We have 8 films with (110) faces and want one with an electron affinity of 2.58 eV, within 0.07 eV. The electron affinity is calculated for one candidate at a time, with PBE+D3(BJ) using GPAW 26.7.0. The crystal structures were relaxed beforehand with LDA, a different method from the one used for these values.

For each candidate, the band gap is known from earlier calculations:

| candidate | crystal structure | film | band gap (eV) |
|---|---|---|---|
| Mg3Cd2O5(110) | – | 8 Å, Cd at the surface | 0.9 |
| GaSb(110) | zinc blende | 10.7 Å | 0.5 |
| SiO2(110) | C222_1 | 12.9 Å | 2.3 |
| BeSe(110) | zinc blende | 5.4 Å | 3.7 |
| MgO(110) | – | 8 Å, Mg at the surface | 2.8 |
| ZnSnP2(110) | I-42d | 7.9 Å | 0.7 |
| SiS2(110) | I-42d | 17.1 Å | 2.4 |
| Si2N2O(110) | Cmc2_1 | 18.7 Å | 3.8 |

The choice is guided by earlier results for films with (110) faces. In these, a larger band gap mostly comes with a smaller electron affinity.

First we calculate BeSe(110) and obtain 2.24 eV. Below the target: a smaller band gap is needed, and MgO(110), at 2.8 eV, gives 2.60 eV. That is close enough to 2.58 eV, and the search ends with this crystal.